Screening bismuth-doped crystals that contain sulfur for a target substitution energy

Target: a substitution energy of 2.96 eV, within 0.10 eV, among 11 bismuth-doped crystals that contain sulfur. Each candidate is calculated in turn with rVV10 in the unnamed plane-wave code. The table lists the change in volume per atom of the candidates, taken from earlier calculations.

```
candidate  crystal structure                      defect  change in volume (%)
Ge4TeSeS2                 Pm  Bi-doped, cell of 32 atoms                  0.51
Ge4SnTe4S                R3m  Bi-doped, cell of 30 atoms                  0.50
Mo2Te3S                 P3m1  Bi-doped, cell of 24 atoms                  0.45
Pt5Se8S2                  Cm  Bi-doped, cell of 30 atoms                  3.17
WMo3S8                 P-6m2  Bi-doped, cell of 36 atoms                  2.29
GaS                     R-3m  Bi-doped, cell of 52 atoms                  2.10
As2S3                 P2_1/c  Bi-doped, cell of 40 atoms                  0.95
NbWS4                  P-6m2  Bi-doped, cell of 24 atoms                  4.29
Ta2W2TeS7               P3m1  Bi-doped, cell of 36 atoms                  0.96
HfS3                  P2_1/m  Bi-doped, cell of 32 atoms                  2.61
Ga3Se2S                 P3m1  Bi-doped, cell of 36 atoms                  2.52
```

In bismuth-doped crystals that contain sulfur, earlier results link a larger change in volume per atom mostly to a higher substitution energy. This trend guides which candidate comes next.

1. The substitution energy of Bi-doped Mo2Te3S, the first candidate, comes out as 0.85 eV.
2. Since the value falls short of the target, Bi-doped GaS follows, with a larger change in volume per atom (2.10 %) and a result of 2.71 eV.
3. By a straight line through the two latest results, the target lies near a change in volume per atom of 2.32 %. Bi-doped WMo3S8, at 2.29 %, is nearest and gives 3.02 eV.

This is within tolerance of the target, 2.96 eV, so this crystal is the one sought. The search took three runs.